This page records a search for the biaxial strain in the (110) plane that brings the minimum optical phonon frequency of GaN (zinc blende) to 787.1 cm⁻¹ (tolerance 7.0 cm⁻¹), using Tersoff as implemented in LAMMPS. Results can be obtained at -2.4, -1.2, +1.2 and +2.4 %, but not at intermediate or further settings.

The search begins at +2.4 %, where the result is 743.9 cm⁻¹. With the first run at the outermost setting and its value too low, only settings on the opposite side are left to consider. The next run, at -1.2 %, gives 800.7 cm⁻¹.

Since the target falls between the values found at -1.2 % and +2.4 %, +1.2 % is chosen next. The result is 766.2 cm⁻¹. Between the adjacent settings -1.2 % and +1.2 %, the results bracket the target of 787.1 cm⁻¹, yet both lie outside the tolerance. The best available choice is therefore -1.2 %, which gives 800.7 cm⁻¹. By linear interpolation, the target corresponds to about -0.3 %.

The table below lists each run described above, in the sequence in which it was performed.

\begin{tabular}{lr}
\hline
strain (\%) & min. optical phonon at Γ (cm⁻¹) \\
\hline
2.4 & 743.9 \\
-1.2 & 800.7 \\
1.2 & 766.2 \\
\hline
\end{tabular}